**Locating a chosen cohesive energy among crystals of three elements**

This section searches 13 crystals of three elements for a crystal with a cohesive energy of 4.332 eV/atom, to within 0.080 eV/atom. Each candidate in turn is calculated in VASP with r2SCAN.

The following table gives the mean atomic mass, known already, for all candidates.

| candidate | structure | mean atomic mass (u) |
|---|---|---|
| BaCaO4 | Cmmm | 40.2 |
| GaAlN2 | Pmc2_1 | 31.2 |
| MgCdTe2 | P-3m1 | 98.0 |
| Sr3PbO4 | Pm-3m | 66.8 |
| ZnSiO3 | R3c | 28.3 |
| SrPbO2 | P4/mmm | 81.7 |
| CaMgC4 | Cmmm | 18.7 |
| AlAgSe2 | P3m1 | 73.2 |
| LiAlS2 | I-42d | 24.5 |
| B4AsP3 | Cm | 26.4 |
| MgBeC4 | Cmmm | 13.6 |
| Si4GeC5 | P3m1 | 24.5 |
| GaAgO2 | P3m1 | 52.4 |

Within crystals of three elements, earlier results show the cohesive energy mostly falling as the mean atomic mass rises, so that a higher mean atomic mass points to a lower cohesive energy. This guides the selection.

1. We begin with AlAgSe2, which gives 3.524 eV/atom.
2. Being too low, the value points to a lower mean atomic mass. Accordingly, GaAgO2 (52.4 u) is calculated next, giving 4.181 eV/atom.
3. A straight line through the last two results puts the target at a mean atomic mass of about 47.6 u. Of the crystals left, BaCaO4 comes nearest, at 40.2 u, and gives 4.519 eV/atom.

In this case the search yields no crystal that meets the requirement. According to the calculations and the rule that directed the choice of candidates, the mean atomic mass sought lies between 40.2 u and 52.4 u. None of the untried crystals has a value there. The closest of the results, 4.181 eV/atom, was obtained for GaAgO2 in the course of three runs.